For ZnCN2 (I-42d), the question is which share of N replaced by P gives an effective hole mass of 0.837 mₑ within 0.070 mₑ. Each run is an r2SCAN calculation in VASP. Calculations are available only at 12.5, 50, 75 and 100 %.

The first run, at 100 %, gives 0.379 mₑ.

Because the first run, at the end of the range, gave too low a value, all remaining candidates lie on one side. The next is 75 %, with a result of 0.840 mₑ.

This is within the tolerance of the target, and the search ends after two runs.